Crystals of space group P4mm: a search by density of states near the Fermi level

The question is which of 11 crystals of space group P4mm has a density of states near the Fermi level of 0.337 states/eV per atom, to within 0.030 states/eV per atom. To answer it, we calculate the density of states near the Fermi level candidate by candidate, using optB86b-vdW in VASP.

Each candidate's volume per atom is known from earlier calculations, as shown in this table:

| candidate | volume per atom (Å³) |
|---|---|
| Mn3GaCo3Ge | 11.669 |
| Mn3GaCo3Sn | 12.555 |
| AlCoCuW | 12.746 |
| CrFeNiCu | 11.141 |
| Mn3GaCo3Pb | 13.306 |
| AlCu2Ag | 13.813 |
| Mn3GaCo3Si | 11.239 |
| Cd4TeSeS2 | 23.832 |
| ZnCrFeNi | 12.395 |
| NiCu2Ag | 12.755 |
| Cu2AgPt | 13.946 |

To choose well, we use what earlier results show for crystals of space group P4mm, namely that a larger volume per atom mostly comes with a lower density of states near the Fermi level.

1. Our first candidate, ZnCrFeNi, gives 1.381 states/eV per atom.
2. The value is above the target. We move to a larger volume per atom and pick Cd4TeSeS2, with 23.832 Å³, which gives 0.124 states/eV per atom.
3. Since the result is too low, the next candidate should have a smaller volume per atom. We take Cu2AgPt (13.946 Å³) and get 0.345 states/eV per atom.

This crystal matches the target of 0.337 states/eV per atom, so we are done after three runs.